Which of 12 crystals that contain aluminium has a formation energy of -2.8377 eV/atom, within 0.1000 eV/atom? We calculate the formation energy for one candidate at a time, with LDA in the unnamed plane-wave code. For each candidate, earlier calculations provide the volume per atom. We list these values below.

```
candidate    structure  volume per atom (Å³)
SrAl2SnO6        I-42m                  9.99
LaAl2BiO6       P4/mmm                 10.37
Al2Ga2As3P         R3m                 21.53
Sc3AlN4          Pm-3m                 10.30
ZnAl            P4/mmm                 15.23
AlCu           WC type                 12.80
La2AlGaNi8       P-6m2                 13.97
LuAl2BiO6       P4/mmm                  9.87
Al3Ga4InSb8        R3m                 28.68
AlInP2             R3m                 22.31
AlInO3             R3c                  9.90
SrTiAl2O6        I-42m                  9.53
```

Earlier results for crystals that contain aluminium show that those with a larger volume per atom mostly have a higher formation energy. We use this to guide the choice.

We start with ZnAl. The result is 0.0901 eV/atom. The result lies above the target. The next candidate needs a smaller volume per atom. We take LuAl2BiO6 (9.87 Å³) and get -2.9297 eV/atom. That matches the target of -2.8377 eV/atom, and we stop here after two runs.